Target: a maximum zone-centre phonon frequency without LO shift of 791.99 cm⁻¹, within 20.00 cm⁻¹. Candidates: 14 crystals that contain barium. Method: SevenNet-l3i5 in SevenNet, one candidate per run. Earlier calculations give the volume per atom of each candidate:

| candidate | structure | volume per atom (Å³) |
|---|---|---|
| BaSrZrTiO6 | I-4 | 13.8 |
| Ba2SrSn3O9 | Cmmm | 14.4 |
| BaHfFe2O6 | R3 | 12.9 |
| BaTiAl2O6 | R32 | 11.1 |
| BaRuBi2 | I4/mmm | 32.5 |
| BaRu2SnO6 | P4/mmm | 12.9 |
| Ba3Hf2TaO9 | P4/mmm | 14.6 |
| Ba2TlPCl2 | P-6m2 | 36.8 |
| BaSr2Ti3O9 | P-3m1 | 12.6 |
| RbBaFe4As4 | Cmmm | 20.3 |
| Ba2CoNiSe4 | P4mm | 24.7 |
| BaAl2Ga2 | C2/m | 23.4 |
| BaMnCu2 | P4/mmm | 19.8 |
| Ba3Zr2SnO9 | Cmmm | 15.2 |

For crystals that contain barium, earlier results show volume per atom and maximum zone-centre phonon frequency without LO shift mostly moving in opposite directions. A larger volume per atom therefore points to a lower maximum zone-centre phonon frequency without LO shift.

Candidate one is Ba2TlPCl2, at 252.40 cm⁻¹.

The value falls short of the target, which points to a smaller volume per atom. BaMnCu2, with 19.8 Å³, gives 212.04 cm⁻¹.

Against the rule of thumb, BaMnCu2 lands further from the target. The volume per atom alone does not decide the outcome, and the search continues. A smaller volume per atom should raise the result, so BaTiAl2O6 (11.1 Å³) follows and gives 779.76 cm⁻¹.

This crystal is the one sought, and the search ends.